Which of 13 crystals of three elements has a Young's modulus of 122 GPa within 10 GPa? Candidates calculated in turn with PET-MAD-S 1.6+D3(BJ) using UPET 0.3.1.

Mean nearest-neighbour distance for each candidate, from earlier calculations:

| candidate | structure | mean nearest-neighbour distance (Å) |
|---|---|---|
| ZnCd2Te3 | C2 | 2.71 |
| Si3Ge3N8 | R-3m | 1.87 |
| I3ClF12 | Cm | 1.93 |
| Ga6As5P | P3m1 | 2.42 |
| As4P3Br3 | Cm | 2.49 |
| GaRu2P | P2_1 | 2.31 |
| Ga3InS4 | P3m1 | 2.38 |
| AlGa2P3 | I-4m2 | 2.35 |
| B7Sb4P3 | R3m | 2.07 |
| In2SeS | P-6m2 | 2.58 |
| Ba3CaBr8 | Pm-3m | 3.18 |
| ZnSiN2 | P3m1 | 1.77 |
| Al2SeS | P6_3mc | 2.38 |

The choice of candidates relies on earlier results for crystals of three elements, in which a larger mean nearest-neighbour distance has mostly come with a lower Young's modulus.

1. First candidate: Ga6As5P. Young's modulus: 106 GPa.
2. This is too low, so the next candidate has a smaller mean nearest-neighbour distance: Ga3InS4, with 2.38 Å. It gives 54 GPa.
3. Ga3InS4 moved the result away from the target, against the rule of thumb. Mean nearest-neighbour distance does not decide alone. Search continues. To bring the result up, GaRu2P is calculated next, with a smaller mean nearest-neighbour distance of 2.31 Å. It gives 201 GPa.
4. Above target. The next candidate, AlGa2P3, has a larger mean nearest-neighbour distance of 2.35 Å and returns 123 GPa.

That meets the target of 122 GPa, so this crystal is the one looked for. Stopped after four runs.